LiPtRhBi (F-43m): the pressure that gives a Fermi velocity of 3.15 ×10⁵ m/s within 0.02 ×10⁵ m/s is sought. Each run uses rSCAN in VASP. The crystal structures used here had been relaxed with PBEsol. The available settings are 0, 3, 6 and 9 GPa, and no others can be run.

The first calculation, at 0 GPa, returns 3.03 ×10⁵ m/s. Run one sat at the edge of the available settings and came out too low. With one side left to search, 6 GPa is next. Result: 3.31 ×10⁵ m/s. Drawing a line through the last two results gives about 2.6 GPa. At 3 GPa the result is 3.16 ×10⁵ m/s. At 3 GPa the result, 3.16 ×10⁵ m/s, meets the target of 3.15 ×10⁵ m/s.